# The share of O replaced by P at which MoSn3O8 (Cmmm) reaches a chosen lattice parameter a

At which share of O replaced by P does the lattice parameter a of MoSn3O8 (Cmmm) come to 6.74 Å, within 0.02 Å? This is determined here with PBEsol calculations carried out in the unnamed plane-wave code. It should be kept in mind that the runs are restricted to the settings 0, 3.12, 6.25 and 12.5 %.

The first calculation, at 0 %, gives 6.69 Å. The search began at one of the two extreme settings, and the value obtained there was too low. This leaves only the settings on a single side as options, and 6.25 % was run next. It gave 6.88 Å. With the target somewhere between the values at 0 % and 6.25 %, the search continues at 3.12 %, where the result is 6.77 Å. Between the neighbouring settings 0 % and 3.12 %, the result passes through the target of 6.74 Å, but neither setting itself lies within the tolerance. A straight line between their results suggests the target would be reached at about 2.0 %. The closest actual result is that of 3.12 %, namely 6.77 Å.